**Screening crystals that contain zirconium by band gap**

Which of 15 crystals that contain zirconium has a band gap of 1.00 eV, within 0.20 eV? Each candidate is calculated in turn. The calculations use HSE06 in VASP. Before these calculations, the structures had been relaxed with r2SCAN. Each candidate's mean atomic mass is given in the following table.

<table>
<tr><th>candidate</th><th>structure</th><th>mean atomic mass (u)</th></tr>
<tr><td>ZrHfSN2</td><td>Cm</td><td>65.96</td></tr>
<tr><td>Zr2TiPb3O9</td><td>Pm</td><td>66.39</td></tr>
<tr><td>ZrHfSi2O8</td><td>Pm</td><td>37.82</td></tr>
<tr><td>ZrZnCu2Se4</td><td>Ama2</td><td>74.95</td></tr>
<tr><td>ZrHf2N2</td><td>R3m</td><td>95.24</td></tr>
<tr><td>Zr3HfO8</td><td>Pmm2</td><td>48.35</td></tr>
<tr><td>ZrO2</td><td>P2_1/c</td><td>41.07</td></tr>
<tr><td>Zr3Hf3SN6O2</td><td>Cm</td><td>63.82</td></tr>
<tr><td>ZrTiGe2O8</td><td>Immm</td><td>34.36</td></tr>
<tr><td>ZrO2</td><td>I4_1/amd</td><td>41.07</td></tr>
<tr><td>BaSrZrTiO6</td><td>P4mm</td><td>46.00</td></tr>
<tr><td>CaZrPb2O6</td><td>P4mm</td><td>64.17</td></tr>
<tr><td>ZrSe</td><td>WC type</td><td>85.10</td></tr>
<tr><td>ZrHfTiO6</td><td>Imm2</td><td>45.95</td></tr>
<tr><td>ZrTiO4</td><td>P-4m2</td><td>33.85</td></tr>
</table>

Earlier results for crystals that contain zirconium show a trend. Those with a higher mean atomic mass mostly have a smaller band gap. This guides the choice. The rule applies only to crystals that contain zirconium. The opening candidate is ZrHfSi2O8, with a result of 5.97 eV. The result is too high. Next comes ZrSe, with a higher mean atomic mass of 85.10 u. Its value is 0.00 eV. The last two results define a straight line. It reaches the target at a mean atomic mass of roughly 77.18 u. ZrZnCu2Se4, at 74.95 u, is the nearest remaining crystal. It yields 0.95 eV. This crystal is the one sought. The search ends.